The task is to find, among 11 crystals of space group Amm2, one with a band gap of 0.59 eV, give or take 0.10 eV. Candidates are calculated one by one with revPBE in Quantum ESPRESSO. The crystal structures had already been relaxed with r2SCAN before these calculations were made.

The table below gives the mean atomic mass, already known, for each of the candidates.

| candidate | mean atomic mass (u) |
|---|---|
| Al3GaSb2As2 | 68 |
| NaLaZr2O6 | 44 |
| NaLaHf2O6 | 61 |
| RuW3Mo2 | 141 |
| Al3GaSb4 | 80 |
| Sc6Al3InN10 | 30 |
| WMo | 140 |
| GaAl3As4 | 56 |
| RuW | 142 |
| Ru2W3Mo | 142 |
| Sc6AlIn3N10 | 39 |

Among crystals of space group Amm2, a higher mean atomic mass has usually gone together with a smaller band gap. That pattern steers the search.

We start with NaLaHf2O6, which gives 3.85 eV. To bring the value down, the next choice has a higher mean atomic mass: RuW, at 142 u, giving 0.00 eV. A straight line through the last two results puts the target at a mean atomic mass of about 130 u. The nearest of the remaining candidates is WMo, at 140 u, and it gives 0.00 eV. That is too low, so the next candidate should have a lower mean atomic mass: Al3GaSb4, with 80 u. It gives 0.59 eV. This crystal is the one the search set out to find.